**A crystal with a set band gap among crystals that contain aluminium**

Which of 9 crystals that contain aluminium has a band gap of 1.5 eV, within 0.1 eV? The band gap is calculated for one candidate at a time, with r2SCAN+rVV10 in VASP 6.6.1. The input structures had been relaxed with rev-vdW-DF2 first. The table lists the mean atomic mass of all candidates, known beforehand.

| candidate | structure | mean atomic mass (u) |
|---|---|---|
| AlB2P3 | Cmcm | 23.59 |
| Al3B3AsN5 | Amm2 | 21.53 |
| AlBSbN | P3m1 | 43.39 |
| Al5BN6 | P-62m | 19.15 |
| AlB5N6 | Amm2 | 13.76 |
| AlInBN3 | Cmcm | 32.44 |
| Al2B4P3N3 | P3m1 | 19.35 |
| AlB2As3 | Cmcm | 45.56 |
| AlB2Sb3 | Cmcm | 68.98 |

Guide for this search: among crystals that contain aluminium, those with a higher mean atomic mass mostly have a smaller band gap. This comes from earlier results.

1. First: AlB2As3. Result: 0.5 eV.
2. The result is below the target. AlInBN3 has a lower mean atomic mass (32.44 u) and is tried next. It gives 1.5 eV.

This crystal fits. The search is complete after two runs.